### Picking one of the crystals that contain calcium by its minimum direct gap

In this example we search among 13 crystals that contain calcium. The goal is a minimum direct gap of 3.46 eV, within 0.20 eV. We run PBE calculations in VASP, one candidate after another. Before we start, let us look at what is known. Earlier calculations provide the formation energy of each candidate. The table lists them.

| candidate | structure | formation energy (eV/atom) |
|---|---|---|
| Ba3CaNb2O9 | P-3m1 | -2.97 |
| CaCeZr2O7 | Imma | -3.36 |
| BaCaZr2O6 | P4mm | -3.23 |
| CaZnI2F2 | R-3m | -1.73 |
| Ca4PdO6 | R-3c | -2.32 |
| CaLa4ZnSe8 | I-4 | -1.75 |
| SrCa2F6 | I4/mmm | -3.92 |
| SrCaTiSnO6 | I-4 | -2.67 |
| Ca2TiSnO6 | I4/m | -2.67 |
| CaPdBr6 | R-3 | -0.92 |
| Ba4CaZr5O15 | Cmmm | -3.26 |
| CsCaLiF4 | P4/mmm | -3.04 |
| Ca3ZnF8 | Cmmm | -3.47 |

Earlier work on crystals that contain calcium gives us a hint. If the formation energy is higher, the minimum direct gap is mostly smaller. We follow this hint when choosing.

We start with CaPdBr6. The calculation gives 0.78 eV.

The value lies below the target. The next candidate should have a lower formation energy. Ca4PdO6 has -2.32 eV/atom, and it gives 1.79 eV.

This falls short of the target. Next we look for a lower formation energy. We take BaCaZr2O6, whose formation energy is -3.23 eV/atom. It yields 3.34 eV.

That is a match. The crystal meets the target of 3.46 eV, and the search ends after three runs.